The formation energy of ZrHf3O8 (I-42m) is to be brought to -3.572 eV/atom, within 0.020 eV/atom, by varying the share of Hf replaced by Ti. Each run is a PBEsol calculation in VASP 6.6.1. The accessible settings are limited to 0, 33.3, 66.7 and 100 %.

The search starts at 100 %, which gives -3.177 eV/atom.

An extreme setting was tried first, and its value is too high. The search therefore moves to the remaining side, starting with 66.7 %, which yields -3.376 eV/atom.

By a straight line through the last two points, the target lies at about 34 %. 33.3 % is nearest and gives -3.494 eV/atom.

A linear estimate from the last two runs gives about 11 %. The next run uses the nearest setting, 0 %, and gives -3.617 eV/atom.

Result: no setting qualifies. The neighbours 0 % and 33.3 % bracket -3.572 eV/atom without reaching the tolerance. 0 % is nearer, with -3.617 eV/atom. On a straight line between them, -3.572 eV/atom is reached at about 12 %.

Summary of all runs, in chronological order:

| share replaced (%) | formation energy (eV/atom) |
|---|---|
| 100 | -3.177 |
| 66.7 | -3.376 |
| 33.3 | -3.494 |
| 0 | -3.617 |